A crystal is sought among 12 crystals that contain oxygen whose mean nearest-neighbour distance lies within 0.02 Å of 1.41 Å. The candidates are calculated in turn with PBEsol, run in VASP.

The following table gives the known mean atomic mass of every candidate.

| candidate | structure | mean atomic mass (u) |
|---|---|---|
| LaInO3 | P3m1 | 60.35 |
| SiC2O6 | C222 | 16.46 |
| BaSr2TiMoO8 | R3m | 44.95 |
| Li2CoNiO4 | Imma | 24.44 |
| YAl2GaO6 | R3 | 30.86 |
| BaSrSnO4 | Cmc2_1 | 58.24 |
| CrW2O9 | P-3m1 | 46.97 |
| GaPO4 | P3_121 | 27.45 |
| Lu2GaInO6 | P-6m2 | 63.05 |
| PdRh2O4 | spinel | 53.75 |
| InAu3O2 | R-3m | 122.95 |
| CrCuSn2O6 | R3 | 44.90 |

For crystals that contain oxygen, earlier results indicate that a higher mean atomic mass mostly goes with a larger mean nearest-neighbour distance. The search uses this relation.

First, GaPO4 is calculated, with a mean nearest-neighbour distance of 1.59 Å. A candidate with a lower mean atomic mass should bring the value down. The next one is SiC2O6, whose mean atomic mass is 16.46 u, and it gives 1.40 Å. With a result this close to 1.41 Å, this crystal is the one looked for, and the search is complete.